Finding a suitable maximum zone-centre phonon frequency without LO shift among crystals that contain calcium

One by one, 11 crystals that contain calcium are calculated with SevenNet-0 in SevenNet 0.13.0, with the goal of finding a maximum zone-centre phonon frequency without LO shift of 776.49 cm⁻¹ within 20.00 cm⁻¹.

The volume per atom of every candidate is already known from earlier calculations and is collected below.

```
candidate           volume per atom (Å³)
BaCaHf2O6 (Amm2)                    14.3
SrCaCdPt2 (Imm2)                    24.3
CaH2Se3CCl (C2/m)                   21.1
Sr2CaZr2O7 (I4mm)                   15.2
SrCaBi (I4/mmm)                     37.1
CaSi (Cmcm)                         23.7
Ca2PbBr6 (P-3m1)                    31.9
Ca2IN (R-3m)                        23.3
CaPb3 (Cu3Au type)                  30.4
CaTi2PbO6 (Pmm2)                    13.7
BaCaSnO4 (Cmc2_1)                   15.7
```

Earlier results for crystals that contain calcium show that those with a larger volume per atom mostly have a lower maximum zone-centre phonon frequency without LO shift. This trend guides the choice among the candidates.

1. We begin with Ca2IN, for which the calculation gives 341.62 cm⁻¹.
2. Since the value is too low, we move to a crystal with a smaller volume per atom, namely BaCaSnO4 at 15.7 Å³. Its result is 673.47 cm⁻¹.
3. As the value is too low, the next candidate should have a smaller volume per atom. For BaCaHf2O6, with 14.3 Å³, the calculation gives 768.66 cm⁻¹.

This crystal is therefore the one being looked for, and the search stops.